We search 11 crystals of space group P-3m1 for an elastic constant C11 of 443 GPa within 10 GPa, calculating each candidate separately with PET-MAD-S 1.6 in UPET.

The table below shows the mean nearest-neighbour distance of each candidate, as found in earlier calculations.

<table>
<tr><th>candidate</th><th>mean nearest-neighbour distance (Å)</th></tr>
<tr><td>InAu3Sn4</td><td>2.8533</td></tr>
<tr><td>MgPb2Se3</td><td>2.9344</td></tr>
<tr><td>Ti3V3Al2C4</td><td>2.1703</td></tr>
<tr><td>SiC5</td><td>1.5844</td></tr>
<tr><td>CdAg2Au</td><td>2.9191</td></tr>
<tr><td>HfTi2N3</td><td>2.1594</td></tr>
<tr><td>MgAl2AgAu2</td><td>2.7030</td></tr>
<tr><td>InAuPd2Sn2</td><td>2.7841</td></tr>
<tr><td>YGa2N3</td><td>2.2013</td></tr>
<tr><td>TiV2C3</td><td>2.0958</td></tr>
<tr><td>InCu2Au</td><td>2.6728</td></tr>
</table>

This trend holds for crystals of space group P-3m1 in earlier results: as the mean nearest-neighbour distance gets larger, the elastic constant C11 mostly gets lower. It guides which candidate comes next.

First, we calculate MgPb2Se3 and obtain 81 GPa.

That is too low, so the next candidate has a smaller mean nearest-neighbour distance: Ti3V3Al2C4, at 2.1703 Å. It gives 314 GPa.

Since the value is too low, we move to a smaller mean nearest-neighbour distance and calculate TiV2C3 (2.0958 Å), which yields 444 GPa.

That matches the target of 443 GPa within the tolerance, and the search ends after three runs.